The task is to find a biaxial strain in the (010) plane for Nb3V2CN4 (Amm2). At that biaxial strain in the (010) plane, the mean nearest-neighbour distance should be 2.214 Å, within 0.003 Å. Calculations with PET-MAD-S 1.6 in UPET 0.3.1 answer this. The settings at which a calculation may be performed are restricted to 0, +1.5, +3 and +4.5 %.

The first run is at 0 %. It gives 2.161 Å.

So far the result was too low. It is known that stretching a crystal usually moves its atoms apart. That pointed to +1.5 % as the next setting. The run gave 2.182 Å.

The direction was right. The step was too short. So +3 % is next, and it gives 2.200 Å.

A linear estimate puts the target near +4.2 %. The nearest setting available is +4.5 %. There the result is 2.213 Å.

The value is close enough to the target. No further runs are needed.